For MgCdF4 (Cmmm), the question is which biaxial strain in the (001) plane brings the mean nearest-neighbour distance to 2.0318 Å, within 0.0006 Å. This is answered by calculations with PBEsol in VASP 6.6.1. Runs are limited to -0.5, 0, +0.5 and +1 %, and no intermediate settings are available.

The initial calculation at 0 % yields 2.0354 Å.

Physically, stretching a crystal usually moves its atoms apart. As the value so far is too high, the next run was made with -0.5 %, which yields 2.0319 Å.

The result of 2.0319 Å at -0.5 % is within the tolerance, which completes the search after two runs.